Which of 11 crystals that contain zirconium had a minimum direct gap of 1.5 eV, within 0.1 eV? The minimum direct gap was calculated for one candidate at a time with r2SCAN+D3(BJ)-ATM in the unnamed plane-wave code. Previous calculations supplied the starting point, namely the mean nearest-neighbour distance of each candidate, listed here.

| candidate | structure | mean nearest-neighbour distance (Å) |
|---|---|---|
| ZrHfGe2O8 | Cm | 1.86 |
| ZrSiO4 | P-42_1m | 1.83 |
| ZrSi3O8 | P2/m | 1.81 |
| BaZrO3 | cubic perovskite | 2.27 |
| ZrSiO4 | P2/c | 1.81 |
| Zr3HfO8 | C222 | 2.06 |
| ZrS3 | P2_1/m | 2.34 |
| ZrTiS6 | Pm | 2.29 |
| Zr4GeO10 | Immm | 2.14 |
| Sr2ZrTiO6 | I4/m | 2.10 |
| NaLaZr2O6 | Amm2 | 2.13 |

Earlier results for crystals that contain zirconium showed that those with a larger mean nearest-neighbour distance mostly had a smaller minimum direct gap, and this guided the choice.

Zr4GeO10 was calculated first. Its minimum direct gap came to 1.8 eV. Since the value was above the target, BaZrO3 was tried next, with a larger mean nearest-neighbour distance of 2.27 Å. The result was 4.0 eV. The result for BaZrO3 moved away from the target, against the rule of thumb, so the mean nearest-neighbour distance was not all that counted. The search went on. With the result too high, the next pick was ZrS3, whose mean nearest-neighbour distance was larger at 2.34 Å. It gave 1.5 eV. This was the crystal in question, since its value lay within the tolerance of the target.